Question: which of the 10 crystals that contain oxygen has a minimum direct gap of 8.713 eV, within 0.200 eV? The minimum direct gap is calculated with PBE0 in VASP, one candidate at a time. Structural relaxation was done separately, with PBEsol. Already available for all candidates is the mean atomic mass:

<table>
<tr><th>candidate</th><th>structure</th><th>mean atomic mass (u)</th></tr>
<tr><td>Sr2ZrHfO6</td><td>I4/m</td><td>54</td></tr>
<tr><td>Zr2AuBiO6</td><td>P4/mmm</td><td>68</td></tr>
<tr><td>Mg4TiSiO8</td><td>F-43m</td><td>22</td></tr>
<tr><td>NiO</td><td>P4_2/mmc</td><td>37</td></tr>
<tr><td>NaLiNb2O6</td><td>R3</td><td>31</td></tr>
<tr><td>Ca2ZrTiO6</td><td>P4/mmm</td><td>32</td></tr>
<tr><td>HfSiN2O</td><td>Cm</td><td>50</td></tr>
<tr><td>YClO</td><td>P4/nmm</td><td>47</td></tr>
<tr><td>VInO4</td><td>I4_1/a</td><td>38</td></tr>
<tr><td>SiO2</td><td>P3_121</td><td>20</td></tr>
</table>

Earlier results for crystals that contain oxygen show that those with a higher mean atomic mass mostly have a smaller minimum direct gap. This guides the choice among the candidates. First candidate: YClO, with a minimum direct gap of 7.136 eV. Too low. Next candidate, lower in mean atomic mass: NiO (37 u), with 3.065 eV. The result for NiO moved away from the target, against the rule of thumb. So mean atomic mass is not all that counts. The search continues. Since the last result is too low, the next candidate has a lower mean atomic mass: SiO2, at 20 u, giving 8.727 eV. The target is 8.713 eV, and this crystal meets it. Total: three runs.